## Finding the share of V replaced by W that gives VIr (Cmmm) the wanted mean nearest-neighbour distance

This search concerns VIr (Cmmm). We want the share of V replaced by W at which its mean nearest-neighbour distance is 2.67 Å, within 0.01 Å. All runs use PBEsol in VASP. Only the settings 0, 25, 50, 75 and 100 % can be used for the runs.

Run 1 is at 0 %. We get 2.49 Å. The result of the first run, at an end setting, is too low. This leaves settings on one side only. So 50 % is the next choice. It gives 2.57 Å. The step helped, but not enough. The next run is further on, at 100 %. It gives 2.67 Å. This is within the tolerance, so the search ends.

Here are all the runs, listed in the order in which they were done.

```
share replaced (%),mean nearest-neighbour distance (Å)
0,2.49
50,2.57
100,2.67
```